Out of 11 single layers, one with an in-plane Young's modulus of 51 N/m is wanted, within 2 N/m. The in-plane Young's modulus of each candidate is calculated separately, with SevenNet-l3i5 in SevenNet. Earlier calculations give the mean nearest-neighbour distance of each candidate, as listed below.

| candidate | mean nearest-neighbour distance (Å) |
|---|---|
| PbO2 | 2.24 |
| NiBrCl | 2.46 |
| GeSb2S4 | 2.66 |
| PtSe2 | 2.53 |
| ZrHfN2Cl2 | 2.35 |
| MnI2 | 2.92 |
| NbSe2 | 2.62 |
| Si | 2.26 |
| GeSe | 2.51 |
| VSe2 | 2.50 |
| TaSe2 | 2.61 |

Among single layers, a larger mean nearest-neighbour distance has mostly gone together with a lower in-plane Young's modulus in earlier results, and the search uses this to choose the next candidate.

We start with ZrHfN2Cl2, which gives 100 N/m. That is too high. A candidate with a larger mean nearest-neighbour distance is needed, so GeSb2S4 (2.66 Å) comes next and gives 52 N/m. This crystal meets the requirement, and the search ends here.